Problem: find the shear strain between [1-100] and [0001] at which the mean nearest-neighbour distance of Co3Cu (P-6m2) reaches 2.474 Å within 0.001 Å. The mean nearest-neighbour distance is calculated with MEAM in LAMMPS. Calculations are available only at the following settings: 0, +1.12, +2.25 and +3.38 %.

A first calculation at 0 % returns 2.496 Å.

With +1.12 %, the next run gives 2.489 Å. This setting was chosen because the first run, made at the outermost available setting, gave a value above the target, which leaves settings on one side only.

Assuming a straight line through the last two results, the target lies near +3.5 %. The run is made at the closest available setting, +3.38 %, and gives 2.474 Å.

The deviation from 2.474 Å is within the tolerance. The search is complete after three runs.